Using PET-MAD-S 1.6+D3(BJ) in UPET 0.3.1, we look for the pressure at which the lattice parameter a of Sb2Te3 (R-3m) equals 4.238 Å to within 0.006 Å. Keep in mind that calculations are available only at 0, 1, 2 and 4 GPa, so the answer has to be one of these settings.

Starting at 0 GPa, we find 4.255 Å. So far the result is too high. Recall that pressure usually shortens the lattice parameters. Following that, we try 2 GPa next and obtain 4.199 Å.

Drawing a straight line through the last two results, we expect the target at about 0.6 GPa. The nearest setting we can use is 1 GPa, and it gives 4.226 Å. There is no setting that works. The target of 4.238 Å falls between the results of the neighbouring settings 0 GPa and 1 GPa, and neither result is close enough. We take 1 GPa, the closer of the two, which gives 4.226 Å. Connecting the two results with a straight line, the target is reached at about 0.6 GPa.